Finding the share of Cs replaced by Rb that gives CsSnBr3 (cubic perovskite) the volume per atom we want

Here we're looking for the share of Cs replaced by Rb that gives CsSnBr3 (cubic perovskite) a volume per atom of 40.627 Å³, within 0.030 Å³. The calculations are done with PBE in VASP 6.6.1. Keep in mind that the choices are 0, 33.3, 66.7 and 100 %. We can't do a run at any other setting.

Our first run is at 33.3 %, and it comes out at 40.734 Å³. The value is above the target, but one run doesn't tell us which way to move. At 0 % we get 40.930 Å³.

A linear estimate based on the last two runs says about 51 %. The nearest setting we have is 66.7 %, giving 40.633 Å³. So we're within the tolerance, and that ends the search.

Here is the whole sequence of runs, first to last.

| share replaced (%) | volume per atom (Å³) |
|---|---|
| 33.3 | 40.734 |
| 0 | 40.930 |
| 66.7 | 40.633 |